**Finding the share of S replaced by Te that gives HfSnSe2S2 (C2) a target lattice parameter a**

Calculations with PET-OMat-S in UPET 0.3.1 are used to find out at which share of S replaced by Te the lattice parameter a of HfSnSe2S2 (C2) equals 8.9558 Å, to within 0.0200 Å. Only the settings 0, 25, 50, 75 and 100 % can be computed.

Starting at 50 %, the calculation returns 8.8663 Å.

The value so far is too low, but one run gives no direction. A second run at 25 % gives 8.8153 Å.

The last two results define a straight line that reaches the target at about 94 %. Since the closest setting available is 100 %, the next run uses it and gives 9.0588 Å.

A straight line through the last two runs reaches the target at about 68 %. The nearest available setting is 75 %, which gives 8.9649 Å.

The run at 75 % gives 8.9649 Å, which meets the target of 8.9558 Å. The search took four runs.